# Finding the biaxial strain in the (001) plane that gives GaAlSb2 (P-4m2) a chosen density

At which biaxial strain in the (001) plane does the density of GaAlSb2 (P-4m2) reach 4.88 g/cm³, within 0.01 g/cm³? Calculations with r2SCAN in VASP 6.6.1 answer this. For this question the available settings are -1.2, 0, +1.2 and +2.4 %. No other values can be computed.

The result of the first run, at 0 %, is 4.83 g/cm³. It is known that stretching a crystal usually lowers its density. As the value obtained so far is too low, the search moves to −1.2 %, and the result there is 4.90 g/cm³. The search ends without a match. The target, 4.88 g/cm³, lies between the results of the neighbouring settings −1.2 % and 0 %, and both miss it by more than the tolerance. The nearest is −1.2 % at 4.90 g/cm³, and linear interpolation places the target near −0.9 %.